The biaxial strain in the (0001) plane is sought at which the mean nearest-neighbour distance of AlB2 (P6/mmm) comes to 1.92 Å (tolerance 0.01 Å). Method: r2SCAN in GPAW 26.7.0. Runs can be made at -4.5, -3, -1.5 and 0 % only.

A first run at −4.5 % yields 1.88 Å. So far the value is too low, and stretching a crystal usually moves its atoms apart. This points to −1.5 %, giving 1.92 Å. The result is close enough to 1.92 Å, so the search is complete after two runs.